Finding the pressure at which Ga8SeS7 (P3m1) reaches a chosen band gap

Here I looked for the pressure that gives Ga8SeS7 (P3m1) a band gap of 2.10 eV, allowing a deviation of 0.01 eV. All runs used HSE06@PBE in GPAW. The crystal structures themselves had been relaxed beforehand with a different method, PBE+D3(BJ). Since the calculations can only be done at 0, 0.5, 1 and 2 GPa, the question really comes down to which of these settings gets closest.

At 0 GPa, the starting point, the result is 2.17 eV. Starting at an extreme setting has a useful consequence here: the value was too high, so every remaining candidate lies on the same side. The next run used 0.5 GPa and returned 2.10 eV. That is within the tolerance, so the search stops here.